The question here is which biaxial strain in the (010) plane brings the density of WMo3 (C2/m) to 12.46 g/cm³, within 0.01 g/cm³. I ran PET-OMat-S in UPET 0.3.1 to find it. The available runs cover -1.5, -1, -0.5 and 0 % and nothing in between.

The first run, at 0 %, gives 12.33 g/cm³. With the value too low, I used what is known from physics: stretching a crystal usually lowers its density. That pointed me to -0.5 %, and the run gave 12.40 g/cm³. A straight line through the last two runs reaches the target at about -0.93 %. The nearest setting available is -1 %, which gives 12.47 g/cm³. This lies close enough to the target of 12.46 g/cm³, and I stopped after three runs.